The task is to find, among 15 crystals that contain indium, a crystal whose band gap is 0.824 eV, to within 0.100 eV. Each candidate is calculated in turn with optB88-vdW in SIESTA. Before these calculations, the structures had been relaxed with another method, PBEsol.

The following table lists the candidates together with their mean atomic mass, which is already known.

| candidate | mean atomic mass (u) |
|---|---|
| Sr2In2O5 (Ima2) | 53.88 |
| Al3GaIn2P6 (P-4m2) | 47.18 |
| Al3Ga2InAs2P4 (P1) | 50.75 |
| GaIn4Sb5 (I-4) | 113.78 |
| GaInN2 (R-3m) | 53.14 |
| Cs2LiInCl6 (Fm-3m) | 60.03 |
| LiIn2CuTe4 (I-4) | 101.32 |
| GaInSbAs (P3m1) | 95.31 |
| In2O3 (Ia-3) | 55.53 |
| AlIn4N5 (R-3m) | 55.63 |
| Al2GaIn2P5 (Cm) | 50.82 |
| AlInO3 (R3c) | 37.96 |
| In4Sb3P (Pmm2) | 106.94 |
| CsInCl4 (R-3m) | 64.92 |
| AlInAs2 (Pmc2_1) | 72.91 |

For crystals that contain indium, a higher mean atomic mass has mostly gone together with a smaller band gap in earlier results. We use this to decide which candidate to try.

1. Our first choice is GaInSbAs, and its band gap turns out to be 0.000 eV.
2. That is too low, so the next candidate should have a lower mean atomic mass: AlInAs2, at 72.91 u. It gives 0.817 eV.

This crystal therefore meets the target, and the search stops after two runs.